Searching crystals of two elements for a crystal with a wanted mean nearest-neighbour distance

This search covers 13 crystals of two elements and targets a mean nearest-neighbour distance of 2.076 Å within 0.040 Å. The mean nearest-neighbour distance is calculated for each candidate in turn, with optB88-vdW in VASP. We list the known mean atomic mass for each candidate here.

```
candidate   structure  mean atomic mass (u)
PbC5             P3m1                 44.54
Ge3C            P-4m2                 57.48
SnO2             Pbcn                 50.24
Ti3Cu      Cu3Au type                 51.79
BS               R-3m                 21.44
MoTe2             R3m                117.05
CdI2             R-3m                122.07
TiAl3            Cmmm                 32.20
Si3Sn            Fmm2                 50.74
NbIr           P4/mmm                142.56
IrW              Pmma                188.03
PtSb        NiAs type                158.42
LaPt5          P6/mmm                185.72
```

We are guided by a trend from earlier results for crystals of two elements: a higher mean atomic mass mostly comes with a larger mean nearest-neighbour distance. The first result, for Ge3C, is 2.207 Å. To bring the value down, the search moves to a lower mean atomic mass and takes PbC5 (44.54 u), which gives 1.699 Å. A straight line through the last two results puts the target at a mean atomic mass of about 54.14 u. The closest remaining candidate is Ti3Cu (51.79 u), which gives 2.797 Å. The result is above the target. Next is SnO2, with a lower mean atomic mass of 50.24 u, giving 2.058 Å. This is the crystal we were after, which completes the search.